Biaxial strain in the (001) plane as a means of setting the volume per atom of CdAs2 (I4_122)

The aim is to find, by calculation with r2SCAN in GPAW 26.7.0, the biaxial strain in the (001) plane for which the volume per atom of CdAs2 (I4_122) equals 26.0 Å³ within 0.1 Å³. Calculations are available at -1, 0, +1 and +2 % and at no other settings.

The first run, at 0 %, gives 25.3 Å³. The value so far is too low. Since stretching a crystal usually gives it more volume, the next setting is +1 %, which gives 25.7 Å³. A linear estimate from the last two results puts the target near +1.8 %. The closest setting that can be used is +2 %, where the result is 26.0 Å³. The target of 26.0 Å³ is thereby met within the tolerance, after three runs in all.